Here we search 11 crystals that contain palladium for an elastic constant C13 of 27 GPa. The tolerance is 5 GPa. We calculate one candidate after the other with PET-MAD-S 1.6 in UPET.

Here is the volume per atom of each candidate, as found in earlier calculations.

```
candidate           volume per atom (Å³)
V3ZnCu3Pd (P4mm)                  12.879
Pd8PI (P-4)                       16.356
Ti3Pd2 (I4/mmm)                   16.035
PdSnBr6 (R-3)                     28.496
AgAuPd6Sn4 (P-3m1)                17.412
Pd3Mo (I4/mmm)                    14.832
BaPd2GeP (P4mm)                   20.338
InCuPdBi (P3m1)                   20.450
Al3GaPd4 (R3)                     14.489
Ag3Au2Pd3 (P4mm)                  16.496
Pd6SiGe2 (P-6)                    14.803
```

To choose, we use what earlier results show for crystals that contain palladium. Those with a larger volume per atom mostly have a lower elastic constant C13.

1. We begin with Pd6SiGe2 and get 144 GPa.
2. Too high. The next candidate should have a larger volume per atom. We choose PdSnBr6, whose volume per atom is 28.496 Å³, and get 19 GPa.
3. This is too low, so we go to a crystal with a smaller volume per atom. That is InCuPdBi, with 20.450 Å³. Its result is 67 GPa.

After three runs, the search stops here without a match. The results so far, read together with the rule that guided the search, put the wanted volume per atom between 20.450 Å³ and 28.496 Å³. None of the untried candidates falls in that range. The closest result was for PdSnBr6, at 19 GPa.